The pressure giving a minimum direct gap of 2.18 eV ± 0.02 eV for H9C14I (Pnma) is sought. Runs are made with LDA in VASP. The crystal structures had been relaxed beforehand with r2SCAN+D3(BJ). The available settings are limited to 0, 1.5, 3 and 6 GPa.

Starting at 3 GPa, a value of 2.33 eV is found. The value is above the target. A second run at 1.5 GPa is made to find the direction and gives 2.41 eV. The last two runs, joined by a straight line, put the target near 5.8 GPa. At 6 GPa, the nearest available setting, 2.19 eV is obtained. This falls within the tolerance, so no further settings were tried.